The aim was to find the pressure at which the density of La3Al2FeO9 (P4/mmm) reached 7.19 g/cm³, within 0.02 g/cm³. Calculations with PBEsol in GPAW 26.7.0 were used. Runs were possible only at 0, 4, 8 and 12 GPa.

Run 1 was made at 0 GPa and gave 6.81 g/cm³. It is known that pressure raises the density. Because the current value was too low, 4 GPa was chosen next. It gave 6.93 g/cm³. The last two results, joined by a straight line, pointed to about 12.7 GPa. The nearest setting was 12 GPa, which gave 7.18 g/cm³. The result fell inside the tolerance, so no further runs were made. The search took three runs.